## Dependence of the lattice parameter a of CoNiTe2 (P-3m1) on pressure

Target: a lattice parameter a of 3.87 Å for CoNiTe2 (P-3m1), to within 0.01 Å. Variable: pressure. Calculations: CHGNet 0.3.0, the chgnet package. Calculations are available only at 0, 5, 10 and 20 GPa.

The search begins at 0 GPa with a result of 3.95 Å.

The result is too high. The next setting, 5 GPa, was taken on the side indicated by the fact that pressure usually shortens the lattice parameters. It gave 3.91 Å.

The straight line through the previous two results meets the target at roughly 10.0 GPa, so the next run is at 10 GPa, the closest setting available. It gives 3.87 Å.

The deviation from the target 3.87 Å is within the tolerance, so the search stops here.